For BeS (zinc blende), we look for the strain along [111] under uniaxial stress that gives a phonon-limited hole mobility at 300 K along the stress of 79.33 cm²/(V s) (within 4.00 cm²/(V s)). Calculations with PBEsol in Quantum ESPRESSO will tell us. For the mobility, the bands were fitted to HSE06 in VASP, and the electron–phonon couplings come from a GGA in Quantum ESPRESSO. Runs are possible at -3, -1.5, 0, +1.5 and +3 %, and at no other setting.

The first run is at 0 %. It gives 153.26 cm²/(V s).

The value is above the target. With a single point we cannot yet see the direction. We try +1.5 %. The result is 80.48 cm²/(V s).

This is close enough to the target of 79.33 cm²/(V s). We stop here.